**How the share of Hf replaced by Zr is chosen to give Hf2TeSe2S (single layer) a wanted lattice parameter b**

For Hf2TeSe2S (single layer), a lattice parameter b of 6.455 Å is wanted, with a tolerance of 0.002 Å. The share of Hf replaced by Zr is changed from run to run, and the lattice parameter b is calculated each time with PET-OMAD-S in UPET. For this question, the settings at which runs can be carried out are 0, 25, 50, 75 and 100 %, and no others.

First, the calculation is run at 75 %, giving 6.461 Å. Here the result lies too high. To find out which way to go, a second run is needed, and it is made at 100 %. A value of 6.469 Å is obtained.

The next setting is found with a straight line through the last two runs, which meets the target at about 56 %. At 50 %, the nearest setting available, a value of 6.454 Å is obtained. The difference from the target, 6.455 Å, is now within the tolerance, so the search can be ended.

All runs described above are listed in the table below, in the order in which they were made.

| share replaced (%) | b (Å) |
|---|---|
| 75 | 6.461 |
| 100 | 6.469 |
| 50 | 6.454 |